Here the question is at which biaxial strain in the (0001) plane the effective hole mass of KNaCl2 (P-3m1) comes to 2.02 mₑ (within 0.01 mₑ). Calculations with TASK in GPAW 26.7.0 provide the answer. Structural relaxation was carried out separately, with PBE, ahead of these calculations. Runs are available at -0.75, 0, +0.75 and +1.5 % and at no other settings.

A first run at +1.5 % returns 2.09 mₑ.

Because the first run was already at a limit of the range and came out too high, the remaining choices all fall on one side. 0 % was next in line and produced 2.03 mₑ.

This meets the target of 2.02 mₑ within the tolerance, which concludes the search.